This section determines the biaxial strain in the (010) plane at which Ba2Ni5Ge4 (C2/m) has an in-plane stress of −1.224 GPa, within 0.200 GPa, using PBEsol in VASP. For this search, the permitted settings are -1.6, -0.8, +0.8 and +1.6 % and no others.

A first run at +0.8 % results in 1.187 GPa. So far the value is too high. Since more stretching needs more tensile stress, the next setting lies on the side that corrects this, and −1.6 % gives −2.685 GPa. Drawing a straight line through the last two results puts the target near −0.69 %, so the next run is at −0.8 %. It gives −1.296 GPa. The target of −1.224 GPa is met within the tolerance, and no further runs are needed.